Target: strain normal to the plane of ZrHf2SiO8 (I-4m2) equal to 0.480 %, tolerance 0.100 %. Variable: biaxial strain in the (001) plane. Method: r2SCAN. Program: VASP. Runs are available only at the following settings: -1.5, -0.75, +0.75 and +1.5 %.

The first run is made at +1.5 % and gives -0.952 %.

The current result is too low. It is known that a crystal that is stretched in a plane usually gets thinner across it. Accordingly, -0.75 % is chosen next. Result: 0.509 %.

This meets the target within the tolerance, which concludes the search.